Among 9 crystals that contain manganese, we look for one with a maximum atomic spin moment of 2.55 μB, to within 0.05 μB. Candidates are calculated one after another with vdW-DF in SIESTA. The geometries are those obtained by relaxing each crystal with PBEsol. From earlier calculations, the candidates have the following densities of states near the Fermi level:

| candidate | structure | DOS within 0.2 eV of the Fermi level (states/eV per atom) |
|---|---|---|
| MnInNiAu | F-43m | 0.6 |
| MnFePd6 | P4/mmm | 0.7 |
| MnNi3 | Cu3Au type | 1.0 |
| Mn2FeNi3 | P4mm | 1.3 |
| MnFeCo3Ni3 | P-4m2 | 1.1 |
| MnFeNi3Pt3 | Pmm2 | 0.7 |
| MnFeNi6 | P4/mmm | 0.7 |
| MnFeNi3Pd3 | Pmm2 | 0.7 |
| MnFeCo3Ni3 | Pmm2 | 1.2 |

Earlier results hold a useful trend for crystals that contain manganese. Their maximum atomic spin moments mostly fall as their densities of states near the Fermi level rise, so a higher density of states near the Fermi level points to a smaller maximum atomic spin moment, and this guides the choice. The first candidate is MnFePd6, with a maximum atomic spin moment of 3.81 μB. The value exceeds the target. A crystal with a higher density of states near the Fermi level is next, Mn2FeNi3 with 1.3 states/eV per atom, and it gives 2.12 μB. A straight line through the last two points reaches the target at a density of states near the Fermi level near 1.1 states/eV per atom. Closest among the rest is MnFeCo3Ni3 (P-4m2), with 1.1 states/eV per atom, giving 2.85 μB. From a straight line through the two latest results, the target lies at a density of states near the Fermi level of roughly 1.2 states/eV per atom. We take MnFeCo3Ni3 (Pmm2), with 1.2 states/eV per atom, and obtain 2.55 μB. This crystal is the one sought, and the search ends.